A work function of 3.14 eV, within 0.07 eV, is to be found among 14 films that contain carbon. Calculations with r2SCAN in VASP 6.6.1 are carried out for one candidate at a time. The table below lists the mean nearest-neighbour distance of the candidates, as obtained in earlier calculations.

| candidate | crystal structure | film | mean nearest-neighbour distance (Å) |
|---|---|---|---|
| Ta3CN2(010) | Amm2 | 4.5 Å | 2.0033 |
| Mo2SiC(100) | Pmn2_1 | 4.5 Å | 2.1206 |
| Zr2TaC2N(001) | I4/mmm | 20.5 Å | 2.2062 |
| ZrHf2CN2(110) | I4mm | 6.8 Å | 2.2189 |
| HfC(001) | – | 12 Å, Hf at the surface | 2.2705 |
| Sc3CoC4(100) | Immm | 8.5 Å | 1.8368 |
| ZrTa2C3(001) | I4/mmm | 6.8 Å | 2.1998 |
| TaC(001) | rock salt | 4.4 Å | 2.1460 |
| ZrNbC2(11-20) | R-3m | 8.0 Å | 2.1726 |
| Hf4CN(010) | Cmmm | 3.8 Å | 2.2077 |
| Nb2C(100) | Pnma | 21.7 Å | 2.1629 |
| Si2GeSnC2(11-20) | P3m1 | 7.0 Å | 1.9698 |
| TaMoCN(11-20) | P-6m2 | 4.4 Å | 2.0696 |
| Hf2SiC(100) | Imm2 | 6.2 Å | 2.1637 |

The choice is guided by a trend seen in earlier results for films that contain carbon: among them, a larger mean nearest-neighbour distance mostly goes with a smaller work function.

For the first candidate, Ta3CN2(010), the calculation gives 4.60 eV.

A crystal with a larger mean nearest-neighbour distance is needed because the last value is too high. The choice falls on ZrHf2CN2(110) (mean nearest-neighbour distance 2.2189 Å), which gives 2.51 eV.

If the last two results are joined by a straight line, the target corresponds to a mean nearest-neighbour distance of about 2.1539 Å. Among the remaining crystals, TaC(001), at 2.1460 Å, lies nearest. It yields 3.12 eV.

With this, the crystal that was sought has been found.